**BaS (rock salt): the pressure that gives the wanted minimum direct gap**

The aim is a minimum direct gap of 2.08 eV for BaS (rock salt), within 0.02 eV. The pressure required is searched for with revTPSS in VASP. Calculations are available for 0, 1.5, 3 and 6 GPa only.

At 1.5 GPa, the first run yields 2.29 eV. The value exceeds the target, but the direction of change cannot be told from a single run. A further run at 0 GPa gives 2.37 eV.

The target is estimated at about 5.4 GPa by a straight line through the last two points. A run at 6 GPa, the nearest available setting, gives 2.07 eV. At 6 GPa, a value of 2.07 eV is found, which meets the target. The search required three runs.